# Search over biaxial strain in the (100) plane for a target volume per atom in LaAgSb2 (P4/nmm)

For LaAgSb2 (P4/nmm), we searched for the biaxial strain in the (100) plane at which the volume per atom equals 24.8 Å³ to within 0.1 Å³, using PET-OMAD-S as implemented in UPET. The setting can take only the values -2.4, -1.2, 0, +1.2 and +2.4 %, and no other values were available for the calculations.

The first run, at +1.2 %, gives 25.8 Å³. At this point the value is too high. It is known that stretching a crystal usually gives it more volume. Following this, we chose 0 %, which gives 25.5 Å³. The linear estimate based on the last two runs is about -2.8 %. At -2.4 %, the nearest setting available, the result is 24.8 Å³. That result lies within the tolerance, so the search stops after three runs.